The aim was to find the biaxial strain in the (001) plane at which the in-plane stress of Sr2MnO3 (C2/c) reached -1.5 GPa within 0.3 GPa. This was determined from PBEsol calculations in VASP. The grid of settings comprised -2, -1, +1 and +2 % only.

Starting at -2 %, we obtained -3.0 GPa. The value obtained so far was too low. Since more stretching needs more tensile stress, the next run used +1 %, which gave 1.4 GPa. A linear estimate from the last two runs placed the target near -1.0 %, so the next run was made at -1 %, the closest available setting. It gave -1.5 GPa. This was within the tolerance, and the search ended.